At which biaxial strain in the (0001) plane does the in-plane stress of InCuAg2 (P3m1) come to -1.98 GPa, within 0.20 GPa? This question is addressed by PBEsol calculations performed with GPAW 26.7.0. The search is restricted to the discrete settings -1.5, -0.75, +0.75 and +1.5 %.

Starting at -0.75 %, we obtain -0.96 GPa.

The result to date is too high. It is established that more stretching needs more tensile stress, so the search continues with -1.5 %, for which a value of -2.06 GPa is obtained. As this matches -1.98 GPa within the tolerance, the procedure is complete after two runs.